Worked exercise: from a list of 9 crystals that contain indium, identify one with an effective electron mass of 0.264 mₑ, give or take 0.020 mₑ. The calculations use r2SCAN in VASP 6.6.1 and are done one by one.

The table below gives the minimum direct gap of each candidate, taken from earlier calculations.

| candidate | structure | minimum direct gap (eV) |
|---|---|---|
| Al2GaInSbAs3 | P1 | 0.800 |
| InF3 | R-3c | 5.108 |
| Al5InSb4As2 | P3m1 | 0.704 |
| In4AsP3 | Cm | 0.815 |
| ScAlIn2N4 | R3m | 2.118 |
| La2LuInO6 | R3 | 4.279 |
| ZnIn2S4 | I-4 | 2.095 |
| ScInN2 | I4_1/amd | 2.147 |
| ScIn2N3 | Immm | 1.748 |

Among crystals that contain indium, a larger minimum direct gap has mostly gone with a larger effective electron mass in earlier results, and this guides which candidate to try.

The search opens with Al2GaInSbAs3, which gives 0.080 mₑ. The result is below the target. The next candidate should have a larger minimum direct gap, and ScInN2, at 2.147 eV, gives 0.219 mₑ. Since the value is too low, we choose La2LuInO6, with a larger minimum direct gap of 4.279 eV, and obtain 0.490 mₑ. The search closes without a result. Both the rule used to choose candidates and the values computed so far point to a minimum direct gap in the interval from 2.147 eV to 4.279 eV, and no candidate left untested lies in it. Of the crystals examined, ScInN2 came closest, at 0.219 mₑ.